# Screening of crystals that contain oxygen by minimum direct gap

One candidate at a time, PBEsol+D3(BJ) calculations in SIESTA 5.4.2 are used to find which of 9 crystals that contain oxygen reaches a minimum direct gap of 5.522 eV, to within 0.200 eV. The crystal structures had been relaxed beforehand with r2SCAN.

Already available for all candidates is the mean atomic mass:

```
candidate  structure  mean atomic mass (u)
MgZnCd2O4     Cmc2_1                 47.31
Ba3BPO7       P6_3mc                 47.15
AlPO4         P3_121                 20.33
Ba2Sb2O5      P2_1/c                 66.46
ZnAlInO4        Imma                 38.74
KIO3             R3m                 42.80
ZnSiO3           R3m                 28.29
MgSiO3           R3c                 20.08
Ga2O3           C2/m                 37.49
```

Among crystals that contain oxygen, earlier results indicate that a higher mean atomic mass mostly goes with a smaller minimum direct gap. The choice of candidates was guided by this.

ZnSiO3 is calculated first: 2.670 eV. To raise the value, MgSiO3 is calculated (mean atomic mass 20.08 u, lower): 5.521 eV. MgSiO3 meets the target with 5.521 eV, after two runs.